**Tuning the mean nearest-neighbour distance of Li2HfF6 (P-31m) by pressure**

This section finds, by PBEsol calculations in the unnamed code, the pressure at which the mean nearest-neighbour distance of Li2HfF6 (P-31m) comes within 0.004 Å of 1.927 Å. Calculations are available only at 0, 3, 6 and 9 GPa.

An initial calculation at 0 GPa gives 2.012 Å. The result is too high. The next setting, 6 GPa, was taken on the side indicated by the fact that pressure usually brings the atoms closer together. It gave 1.949 Å. By a linear estimate from the two latest runs, the target lies at about 8.1 GPa. The run is made at 9 GPa, the nearest possible setting, and gives 1.924 Å. This is within the tolerance of the target, and the search ends.

Complete list of runs, in order of execution:

| pressure (GPa) | mean nearest-neighbour distance (Å) |
|---|---|
| 0 | 2.012 |
| 6 | 1.949 |
| 9 | 1.924 |